## La2Sn2O7 (Fd-3m): biaxial strain in the (001) plane needed for a chosen mean nearest-neighbour distance

Target: a mean nearest-neighbour distance of 2.1231 Å for La2Sn2O7 (Fd-3m), within 0.0020 Å, to be reached by adjusting the biaxial strain in the (001) plane. Runs use PBEsol in VASP 6.6.1. Runs are possible only at -4.5, -3, -1.5 and 0 %.

A first calculation at 0 % yields 2.1487 Å. Stretching a crystal usually moves its atoms apart. With the current value too high, that points to -1.5 %, which gives 2.1358 Å. A linear estimate from the last two runs points to about -3.0 %. The closest available setting, -3 %, gives 2.1234 Å. Close enough to 2.1231 Å, and the search stops here.

The runs, in the sequence they were carried out:

| strain (%) | mean nearest-neighbour distance (Å) |
|---|---|
| 0 | 2.1487 |
| -1.5 | 2.1358 |
| -3 | 2.1234 |